We want to know at which strain along [100] under uniaxial stress the volume per atom of CsTiICl2 (P4/mmm) comes to 29.19 Å³, give or take 0.01 Å³. The calculations were done with PBEsol in VASP 6.6.1. Keep in mind that we can run it at -2.25, -1.5, -0.75 and 0 %, and at no other setting.

I started at 0 %, which gave 29.24 Å³. The value so far is too high. Since stretching a crystal usually gives it more volume, the next setting belongs on the side that corrects this, so I tried −1.5 %, which gives 29.15 Å³.

The linear estimate from the two latest runs is about −0.83 %. At −0.75 %, the nearest setting available, the result was 29.19 Å³. That meets the target within the tolerance, so there was no need to go further. In all, the search used three runs.